Here we search 11 crystals that contain magnesium for a mean nearest-neighbour distance of 1.9826 Å. The tolerance is 0.0300 Å. We calculate one candidate after the other with MACE-MPA-0+D3(BJ) in MACE 0.3.16. We do not need to calculate the mean atomic mass. It is known for all candidates:

| candidate | structure | mean atomic mass (u) |
|---|---|---|
| MgZnCd2O4 | Cm | 47.31 |
| MgGe3O7 | C2 | 32.20 |
| MgZnCd2Se4 | Cm | 78.80 |
| MgZnCd2S4 | Cm | 55.34 |
| MgZnCd2Te4 | Cm | 103.11 |
| Mg2SnSe3 | Immm | 67.37 |
| MgZn2Hg3S6 | P3m1 | 79.10 |
| Li2MgO2 | P-3m1 | 14.04 |
| Mg2Ga2Te2S3 | P-3m1 | 59.94 |
| MgZn4CdO6 | Cm | 41.19 |
| MgCl2 | CdI2 type | 31.74 |

We can lean on earlier results for crystals that contain magnesium. In those, crystals with a higher mean atomic mass mostly had a larger mean nearest-neighbour distance. The choice follows this trend.

1. First candidate: Mg2SnSe3. Its mean nearest-neighbour distance is 2.7303 Å.
2. The result is too high. We move to a lower mean atomic mass and take MgCl2 (31.74 u). It gives 2.5043 Å.
3. Too high. The next candidate should have a lower mean atomic mass. We choose Li2MgO2, whose mean atomic mass is 14.04 u, and get 1.9670 Å.

So the search ends here, after three runs. This is the crystal we wanted.